Selecting among crystals of four elements a crystal with a chosen volume per atom

In this example we ask which of 13 crystals of four elements has a volume per atom of 15.90 Å³, within 0.70 Å³. The volume per atom is calculated for one candidate at a time, using PBEsol in VASP.

Before we begin, we collect the known values of mean atomic mass for all candidates in a table.

```
candidate	mean atomic mass (u)
Ba2CoCuO6 (P-3m1)	49.31
Al3GaAs2N2 (Fmm2)	41.07
Ge3SnTe2Se2 (Cm)	93.72
GaCdSbSe (R3m)	95.72
RbSn2PCl6 (P4/mmm)	56.66
SrVNiAs2 (I-4m2)	69.42
Li2H2SeO5 (P2_1)	17.49
Pb5TeSe2S2 (I4mm)	138.57
AlGaInP3 (Pm)	50.74
Tl2Pt4P3I3 (P3m1)	138.56
YAl3Ga2N6 (Cm)	32.78
BaZr3Pb2O9 (Amm2)	64.63
ZrSeSN2 (I-4m2)	46.05
```

Among crystals of four elements, a higher mean atomic mass has mostly gone together with a larger volume per atom in earlier results. This helps us decide which candidate to try next. Our starting candidate is Tl2Pt4P3I3, whose volume per atom is found to be 22.94 Å³. The result exceeds the target. Following the rule of thumb, we move to a lower mean atomic mass and calculate GaCdSbSe, whose mean atomic mass is 95.72 u. The result is 28.37 Å³. The result for GaCdSbSe has moved away from the target, contrary to the rule of thumb. This shows that the mean atomic mass is not the only factor that matters. Since the value is too high, the next candidate should have a lower mean atomic mass. We take Li2H2SeO5 (17.49 u) and find 11.24 Å³. Assuming a straight line through the two most recent points, the target should correspond to a mean atomic mass of about 38.77 u. We therefore calculate Al3GaAs2N2, whose mean atomic mass of 41.07 u is closest, and obtain 15.83 Å³. Since the value lies within the tolerance, this is the crystal we set out to find. In total the search required four runs.